## Search among crystals that contain tungsten for a target Young's modulus

I looked among 12 crystals that contain tungsten for a Young's modulus of 357 GPa, within 5 GPa. The Young's modulus was calculated for one candidate after another, with SevenNet-0 in SevenNet.

The table below lists the volume per atom of each candidate, taken from earlier calculations.

| candidate | volume per atom (Å³) |
|---|---|
| WN (NiAs type) | 10.31 |
| Ni2W (Cmcm) | 12.41 |
| AlCuW2O8 (P2) | 10.90 |
| ZrHfW2Mo2 (Imm2) | 18.50 |
| TaW2Si6 (Fmmm) | 14.10 |
| WMoSi4 (C2/m) | 13.68 |
| NiPt2W (P4/mmm) | 14.53 |
| Ta3WMo2 (P4/mmm) | 17.00 |
| ThWB4 (Cmmm) | 11.45 |
| BeWO4 (F-43m) | 20.71 |
| WSiC2 (P3m1) | 11.54 |
| TaNbW4 (F-43m) | 17.50 |

I relied on a trend seen in earlier results for crystals that contain tungsten: where the volume per atom is larger, the Young's modulus mostly falls.

1. A first run for TaW2Si6 gives 175 GPa.
2. The result lies below the target, so the next candidate was WN, with a smaller volume per atom of 10.31 Å³. Its result is 356 GPa.

This crystal meets the target of 357 GPa, and I ended the search here.